Which of the crystals of three elements meets the mean nearest-neighbour distance target

Target: a mean nearest-neighbour distance of 2.75 Å, within 0.03 Å, among 11 crystals of three elements. Calculations run one candidate at a time, with PBEsol in GPAW. The mean atomic mass is already known for every candidate and is listed below.

| candidate | mean atomic mass (u) |
|---|---|
| Cd2AsI (P3m1) | 107 |
| Ga5GeSn2 (P3m1) | 82 |
| MoSiC2 (R3m) | 37 |
| Zr3Ge4Sn (P-43m) | 85 |
| ZrSiTe (P4/nmm) | 82 |
| AlFeMo (I4mm) | 60 |
| TiMoN2 (P-6) | 43 |
| HfRuSi (half-Heusler) | 103 |
| CaZn2Pb2 (P4/nmm) | 117 |
| Zn3Pt10Sn3 (Amm2) | 156 |
| CoRh2O4 (spinel) | 47 |

For crystals of three elements, earlier calculations found a larger mean nearest-neighbour distance mostly where the mean atomic mass is higher. The next candidate is picked on that basis. Starting with CoRh2O4: 1.98 Å. That is below the target, so the next candidate should have a higher mean atomic mass: Cd2AsI, whose mean atomic mass is 107 u. It gives 2.76 Å. That matches the target of 2.75 Å within the tolerance. Search done after two runs.